**Searching among crystals that contain magnesium for a target maximum zone-centre phonon frequency without LO shift**

Here the question was which of 13 crystals that contain magnesium reaches a maximum zone-centre phonon frequency without LO shift of 1296.08 cm⁻¹, to within 30.00 cm⁻¹. The candidates were done one after another with r2SCAN in the unnamed code.

From earlier calculations, the mean nearest-neighbour distance of each candidate is already known:

\begin{tabular}{lrr}
\hline
candidate & structure & mean nearest-neighbour distance (Å) \\
\hline
Mg2GeSnS6 & R3 & 2.45 \\
CaMg2ZnCd2Se6 & Cm & 2.57 \\
MgP2O6 & C2/m & 1.58 \\
Mg2HfGeSe6 & R3 & 2.61 \\
Mg2Zn3SeS4 & R3m & 2.37 \\
Mg2TaAlO6 & Fm-3m & 2.02 \\
MgTaNbO6 & P-42\_1m & 1.99 \\
MgZn3O4 & P3m1 & 1.97 \\
Mg2SeS & P3m1 & 2.48 \\
BaMgTi2O6 & R3m & 1.96 \\
MgAg2SnSe4 & I-42m & 2.59 \\
CsMgBr3 & P6\_3/mmc & 2.91 \\
Mg2ZnCdO4 & P3m1 & 1.99 \\
\hline
\end{tabular}

The choice is guided by earlier results for crystals that contain magnesium: in those, a larger mean nearest-neighbour distance mostly came with a lower maximum zone-centre phonon frequency without LO shift.

Starting with CaMg2ZnCd2Se6, the calculated maximum zone-centre phonon frequency without LO shift is 300.82 cm⁻¹.

Too low, so the next choice is a crystal whose mean nearest-neighbour distance is smaller. That is MgP2O6, at 1.58 Å, and it comes out at 1289.68 cm⁻¹.

That is close enough to 1296.08 cm⁻¹, so the search stops with this crystal.